For Zr2Hf3Se10 (P-3m1), the biaxial strain in the (0001) plane is varied until the volume per atom equals 24.484 Å³ within 0.030 Å³. Each run uses PBE+D3(BJ) in VASP. The settings at which a run can be performed are -0.5, 0, +0.5 and +1 %, and no intermediate values are available.

Starting point: 0 %, with a result of 24.279 Å³. The current value is too low. Since stretching a crystal usually gives it more volume, the next run moves to +1 %, which gives 24.686 Å³.

A straight line through the two latest results gives about +0.50 %. The nearest setting that can be used is +0.5 %. It gives 24.492 Å³. That lies within the tolerance, so no further run is needed. Total: three runs.